**Selecting among crystals that contain zirconium by formation energy**

The question is which of 9 crystals that contain zirconium has a formation energy of −1.810 eV/atom, within 0.050 eV/atom. The formation energy is calculated with optB86b-vdW in VASP, one candidate at a time. Values of the volume per atom, known from earlier calculations, are given for each candidate in the table below.

```
candidate	structure	volume per atom (Å³)
ZrTaC2	P4/mmm	11.932
ZrHfTi2N4	Pmm2	10.654
ZrTe	WC type	23.890
Zr2Cu3Ag	P3m1	16.487
ZrHfN2	P-6m2	11.765
ZrHfRe2Si2	P-62m	15.871
LaZrN2	R-3m	14.486
ZrTe	NiAs type	23.734
ZrTi2N3	I4/mmm	10.461
```

The choice is guided by earlier results for crystals that contain zirconium: in these, a larger volume per atom mostly comes with a higher formation energy.

1. First, ZrTaC2 is calculated, giving a formation energy of −0.847 eV/atom.
2. The next candidate, ZrTi2N3, has a smaller volume per atom of 10.461 Å³, chosen because the last result was too high. Its result is −1.909 eV/atom.
3. A straight line through the last two results puts the target at a volume per atom of about 10.598 Å³. Of the remaining candidates, ZrHfTi2N4 comes nearest with 10.654 Å³ and gives −1.852 eV/atom.

This crystal is the one sought, which ends the search after three runs.